At which pressure would the volume per atom of CaC2 (I4/mmm) come to 14.81 Å³, within 0.08 Å³? We answered this with PBEsol runs in VASP. Only the settings 0, 2, 4, 6 and 8 GPa were accessible to the calculations.

Starting at 4 GPa, we obtained 14.57 Å³. The result so far was too low. It is known that pressure lowers the volume per atom, so 2 GPa was chosen next and gave 14.99 Å³. No available setting reached the target of 14.81 Å³ within the tolerance. It lay between the results for the neighbouring settings 2 GPa and 4 GPa, of which 2 GPa was closer at 14.99 Å³. Drawing a straight line between the two gave about 2.9 GPa.